Candidates from a set of 14 crystals that contain mercury are calculated in turn, with r2SCAN+D3(BJ) in GPAW 26.7.0, until one has a band gap within 0.070 eV of 2.053 eV. Relaxation of the structures was done separately, with r2SCAN, before the present calculations.

The table gives the known mean atomic mass for every candidate.

<table>
<tr><th>candidate</th><th>mean atomic mass (u)</th></tr>
<tr><td>ZnCdHgSe3 (P3m1)</td><td>103</td></tr>
<tr><td>AgHgAsS3 (Cc)</td><td>80</td></tr>
<tr><td>CdHg4Se5 (Imm2)</td><td>131</td></tr>
<tr><td>Zn3HgTe4 (P3m1)</td><td>113</td></tr>
<tr><td>CsHgAs3O6 (R3)</td><td>59</td></tr>
<tr><td>CsHgIBr2 (P4/mmm)</td><td>124</td></tr>
<tr><td>CdAg2HgAs2S6 (P1)</td><td>73</td></tr>
<tr><td>GaHg (Aem2)</td><td>135</td></tr>
<tr><td>GaAgHg2Se2S2 (Fmm2)</td><td>100</td></tr>
<tr><td>HgZnTe2 (Cm)</td><td>130</td></tr>
<tr><td>ZnCd4HgTe6 (Pm)</td><td>123</td></tr>
<tr><td>CdHg4Te5 (Imm2)</td><td>155</td></tr>
<tr><td>CdHgS2 (P4/mmm)</td><td>94</td></tr>
<tr><td>GaAgHg2S4 (I-42m)</td><td>88</td></tr>
</table>

Previous results for crystals that contain mercury relate the two properties. Those with a higher mean atomic mass mostly have a smaller band gap, and this directs the choice.

The calculation for HgZnTe2, the first candidate, yields 0.625 eV.

To raise the value, a candidate with a lower mean atomic mass is taken: CdAg2HgAs2S6, at 73 u. The result is 1.666 eV.

Since the value is too low, the search moves to a lower mean atomic mass. CsHgAs3O6, with 59 u, gives 2.018 eV.

The search is complete. This crystal is the one that was looked for.